**A search among films with (110) faces for a given electron affinity**

The electron affinity of 11 films with (110) faces is not yet known. One with 3.3 eV, within 0.1 eV, is wanted. They are calculated one at a time with PBEsol+D3 in GPAW 26.7.0. All calculations start from structures relaxed with PBEsol. The table below gives the band gap of each candidate, taken from earlier calculations.

\begin{tabular}{lrrr}
\hline
candidate & crystal structure & film & band gap (eV) \\
\hline
GaSb(110) & zinc blende & 17.3 Å & 0.41 \\
BPC2(110) & – & 11 Å, B at the surface & 0.37 \\
SiC(110) & zinc blende & 12.3 Å, H-capped & 1.73 \\
InSb(110) & – & 9 Å, Sb at the surface & 0.70 \\
ZnSnP2(110) & I-42d & 4.0 Å & 1.11 \\
BAs(110) & zinc blende & 10.1 Å & 0.39 \\
GaN(110) & zinc blende & 7.9 Å & 1.61 \\
ZnS(110) & zinc blende & 3.8 Å & 2.82 \\
Na2ZnGeO4(110) & C222\_1 & 10.9 Å & 2.68 \\
Cu4SeO(110) & P-43m & 6.6 Å & 0.55 \\
BP(110) & zinc blende & 16.0 Å & 0.28 \\
\hline
\end{tabular}

For films with (110) faces, earlier results link band gap and electron affinity. A larger band gap usually comes with a smaller electron affinity. The next candidate is chosen on this basis.

The first calculation, for GaN(110), gives 4.2 eV. This is above the target. A candidate with a larger band gap is needed, and Na2ZnGeO4(110) (2.68 eV) is chosen. It gives 2.8 eV. The result lies below the target. Next is SiC(110), with a smaller band gap of 1.73 eV. It gives 3.3 eV. This crystal is the one sought. No further candidates need checking.